The target is a volume per atom of 15.380 Å³ for TaC (rock salt). A deviation of up to 0.200 Å³ is acceptable. We change the share of C replaced by P and calculate with LDA in GPAW. Keep in mind that only a few settings are available. They are 0, 25, 50, 75 and 100 %.

First we try 25 %. We obtain 11.950 Å³. The target is higher than this. With only one run, the direction is unknown. So we also calculate at 50 %, which yields 13.160 Å³. From the last two runs, a linear estimate gives about 96 %. The nearest available setting is 100 %. It yields 15.475 Å³. That is what we wanted. The target of 15.380 Å³ is reached within the tolerance, and the search ends after three runs.